Take ScIn3N4 (Pm-3m). Which biaxial strain in the (001) plane gives it a maximum zone-centre phonon frequency without LO shift of 528.53 cm⁻¹, to within 6.00 cm⁻¹? We'll find out by running MACE-MPA-0+D3(BJ) in MACE 0.3.16. The choices are -4.5, -3, -1.5 and 0 %. Those are the only settings we can run.

Start with −4.5 %. It comes out at 571.93 cm⁻¹. The first run used the extreme setting. Its value came out too high. That leaves one direction. We try −1.5 % and get 485.41 cm⁻¹. Draw a straight line through the last two runs. It hits the target at about −3.0 %. The nearest setting we can use is −3 %. There we get 526.55 cm⁻¹. This one is within the tolerance. So we are finished. It took three runs.

To sum up, here are all the runs in the order we made them.

```
strain (%)  max. phonon at Γ, no LO shift (cm⁻¹)
−4.5                                      571.93
−1.5                                      485.41
−3                                        526.55
```